For InAuTeSe (P3m1), the volume per atom depends on the pressure. We look for the setting that gives 27.84 Å³, within 0.20 Å³, using PBE+D3 in SIESTA. The available settings are limited to 0, 2, 4 and 6 GPa. Other settings cannot be computed.

The first run, at 0 GPa, gives 30.86 Å³. Here the result is too high. Since pressure lowers the volume per atom, we can tell where to look rather than guess. The next run uses 4 GPa, and it yields 28.73 Å³. Following the straight line through the last two runs leads to about 5.7 GPa. So the next run is at 6 GPa, which yields 27.83 Å³. At 6 GPa we obtain 27.83 Å³, and the target is met. In total the search took three runs.